Screening crystals of space group P3m1 that contain lead for a target formation energy

We search 8 crystals of space group P3m1 that contain lead for a formation energy of 0.2086 eV/atom, allowing 0.0200 eV/atom. The candidates are calculated one after another with LDA, using CP2K 2026.2.

For each candidate the volume per atom is already known from earlier calculations:

```
candidate    volume per atom (Å³)
Cd4Pb2Se3S3                  28.6
HgPbTeS                      31.6
SiGe2Pb                      24.7
Ge15Pb                       22.7
Pb4TeSeS2                    34.1
HgPbSb2Te5                   30.3
MgPbAs2                      27.8
Ge3Pb                        25.4
```

The choice is guided by earlier results for crystals of space group P3m1 that contain lead, in which a larger volume per atom mostly comes with a lower formation energy.

1. We begin with MgPbAs2. Its formation energy comes out as -0.1158 eV/atom.
2. This is too low, so the next candidate should have a smaller volume per atom: SiGe2Pb, with 24.7 Å³. It gives 0.2220 eV/atom.

No further crystals need to be checked, since this one is within the tolerance of the target.